Which of 10 crystals of four elements has a formation energy of -0.7593 eV/atom, within 0.0400 eV/atom? We answer this by calculating the formation energy of one candidate after another with r2SCAN in GPAW.

The table below gives the known mean atomic mass for every candidate.

| candidate | structure | mean atomic mass (u) |
|---|---|---|
| In4Au4SnSb3 | Amm2 | 144 |
| HfTi4NbN6 | P3m1 | 46 |
| CdCu2SiTe4 | Ama2 | 97 |
| W3MoSi7Ge | Pmm2 | 76 |
| Cd5TeSe3S | Pm | 96 |
| InCuSn2O6 | Amm2 | 51 |
| Zr2Hf3Ti2Si5 | C2 | 80 |
| Zn3Cd3Te4S2 | Pm | 92 |
| Nb3MoCN2 | I4mm | 59 |
| Ta3NbW2C6 | P-62m | 90 |

Among crystals of four elements, a higher mean atomic mass mostly goes with a higher formation energy, according to earlier results. The search uses this trend. Zr2Hf3Ti2Si5 is calculated first and gives a formation energy of -0.4135 eV/atom. Since the result exceeds the target, the next candidate has a lower mean atomic mass. This is Nb3MoCN2 (59 u), which gives -0.7558 eV/atom. This crystal meets the target, and no further candidates are examined.